**Which of the films with (11-20) faces has the wanted surface energy**

The task is to find, among 13 films with (11-20) faces, a crystal with a surface energy of 1.635 J/m², to within 0.070 J/m². Each candidate is calculated separately with MACE-MPA-0+D3(BJ) in MACE. Previous calculations provide the mean nearest-neighbour distance of each candidate. The table lists them.

```
candidate        crystal structure   film  mean nearest-neighbour distance (Å)
CdHgSeS(11-20)                 R3m  4.2 Å                               2.5301
SrCeO3(11-20)                 P3m1  3.9 Å                               2.1601
MgZnO2(11-20)                 R-3m  6.0 Å                               2.0247
ScInO3(11-20)                  R3c  5.4 Å                               2.0466
GaAlN2(11-20)                 P3m1  4.8 Å                               1.8469
Al4GaSb5(11-20)                R3m  6.5 Å                               2.6366
InGaZnO4(11-20)                R3m  6.6 Å                               1.9610
Gd2SeO2(11-20)               P-3m1  5.8 Å                               2.3743
GaInS3(11-20)                  R3c  6.4 Å                               2.3212
MgZnPI(11-20)                 P3m1  6.4 Å                               2.4007
ScAlN2(11-20)                 R-3m  9.2 Å                               1.9981
MgO(11-20)                wurtzite  9.9 Å                               1.9455
YScAl2N4(11-20)               R-3m  6.2 Å                               1.9378
```

For films with (11-20) faces, earlier results link a larger mean nearest-neighbour distance to a lower surface energy in most cases. The choice of candidates follows this rule. The search begins with MgZnO2(11-20), which gives 2.141 J/m². The value is too high. ScInO3(11-20), with a larger mean nearest-neighbour distance of 2.0466 Å, comes next and gives 1.605 J/m². With this result the target of 1.635 J/m² is met, and the search among the crystals is complete.